Which of 16 crystals that contain gallium has a density of 6.78 g/cm³, within 0.10 g/cm³? The density is calculated for one candidate at a time, with PET-MAD-S 1.6 in UPET 0.3.1. Already available for all candidates is the mean atomic mass, shown in the table.

| candidate | structure | mean atomic mass (u) |
|---|---|---|
| Ga5Sb2AsP2 | Pm | 73 |
| Ga2In4Sb3As3 | Amm2 | 99 |
| GaInSbP | I2_12_12_1 | 84 |
| GaIn3Sb2As2 | Fmm2 | 101 |
| Al2GaIn5Sb2P6 | Pm | 70 |
| ScAl2Ga3N6 | P3m1 | 33 |
| ScGaSb2 | R-3m | 90 |
| ScGa2InO6 | R3 | 40 |
| Ga2InP3 | I-4m2 | 58 |
| YScGaN3 | C2/m | 41 |
| Ga2In2AsP3 | Pmm2 | 67 |
| Al2GaSb3 | Cc | 81 |
| Sc2GaBN4 | Pm | 28 |
| Al6GaAs6N | Cm | 50 |
| GaTlSe2 | I4/mcm | 108 |
| LiGaPdCl6 | P-31c | 44 |

Earlier results for crystals that contain gallium show that those with a higher mean atomic mass mostly have a higher density. This guides the choice of candidates. The first candidate is GaIn3Sb2As2, and its density comes out as 5.58 g/cm³. Since the value is too low, we turn to GaTlSe2, with a higher mean atomic mass of 108 u. The result is 6.73 g/cm³. This crystal meets the target within the tolerance, which ends the search after two runs.